To determine the biaxial strain in the (001) plane at which FeCo3Ni (Cm) attains a density of 9.256 g/cm³, within 0.010 g/cm³, a series of PBEsol calculations was carried out in VASP. Only the settings -2.25, -1.5, -0.75 and 0 % can be examined, as the runs are restricted to these values.

At 0 %, the initial run yields 9.184 g/cm³. Because stretching a crystal usually lowers its density, a result that is too low points to the side of the range where -0.75 % lies, and the run at that setting gave 9.252 g/cm³. This is close enough to the target of 9.256 g/cm³, and the search ended after two runs.